# Tuning the transverse strain of LiMnAsO4 (I-4) through the strain along [001] under uniaxial stress

Which strain along [001] under uniaxial stress gives LiMnAsO4 (I-4) a transverse strain of -0.368 %? A result within 0.070 % counts as a hit. Runs are made with PBE in VASP. Only a fixed set of settings is available. These are -1.6, -0.8, +0.8 and +1.6 %.

We start at -1.6 %. The result is 0.689 %.
The result so far is too high. We know that a crystal that is stretched in one direction usually shrinks across it. So the next run uses -0.8 %. It gives 0.345 %.
A straight line through the last two runs reaches the target at about +0.86 %. The nearest available setting is +0.8 %. It gives -0.351 %.
The value lies within the tolerance. We stop after three runs.

All runs just described are gathered in the table below. Read it from top to bottom to follow the order of the work.

| strain (%) | transverse strain (%) |
|---|---|
| -1.6 | 0.689 |
| -0.8 | 0.345 |
| 0.8 | -0.351 |